Which of 12 crystals of space group Cm has a band gap of 2.06 eV, within 0.05 eV? We calculate the band gap of one candidate at a time with PBE0@PBE in GPAW 26.7.0. Before these calculations, r2SCAN+D3(BJ) relaxes the crystal structures.

We already know the mean atomic mass for all candidates. Here are the values.

| candidate | mean atomic mass (u) |
|---|---|
| AlB4As2N3 | 26.2 |
| Ga5InTe6 | 102.4 |
| Bi2As4Te8Se | 121.2 |
| ZnCdBr2Cl2 | 68.1 |
| Hf2SeS3 | 88.7 |
| In3Se2S | 89.1 |
| Bi5SbTe9 | 154.3 |
| Ga2InTeSe2 | 90.0 |
| AlB4P2N3 | 17.4 |
| MgSn5O6 | 59.5 |
| BiSbTe2Se | 133.0 |
| WMo3Se2S6 | 68.5 |

Earlier results for crystals of space group Cm show that those with a higher mean atomic mass mostly have a smaller band gap. This trend guides the choice of candidates.

We begin with AlB4As2N3, which gives 1.88 eV. Since the value lies below the target, we choose AlB4P2N3 for its lower mean atomic mass, 17.4 u. Its result is 2.08 eV. That matches the target of 2.06 eV, and the search ends after two runs.